### Effect of pressure on the mean nearest-neighbour distance of BaCaZrHfO6 (Pmmm)

The pressure at which BaCaZrHfO6 (Pmmm) attains a mean nearest-neighbour distance of 2.202 Å, within 0.002 Å, is sought through calculations with PBEsol in VASP. The runs are restricted to 0, 3, 6 and 9 GPa.

A first calculation at 0 GPa yields 2.227 Å. It is known that pressure usually brings the atoms closer together. As the value obtained so far is too high, 6 GPa is chosen next and yields 2.202 Å. With 2.202 Å at 6 GPa, the target of 2.202 Å is met in two runs.